Problem: at which pressure does the lattice thermal conductivity at 300 K of NaLi2Sb (Heusler) reach 7.4 W/(m K), within 0.3 W/(m K)? Calculations with PBEsol in VASP 6.6.1 answer this. Only the following settings are available for calculation: 0, 2.5, 5 and 7.5 GPa.

First run: 0 GPa, result 3.6 W/(m K). The first run lies at a limit of the range, and its result is too low. Only one direction is left. The run at 5 GPa gives 7.2 W/(m K). The deviation from the target 7.4 W/(m K) is within the tolerance. The search ends here.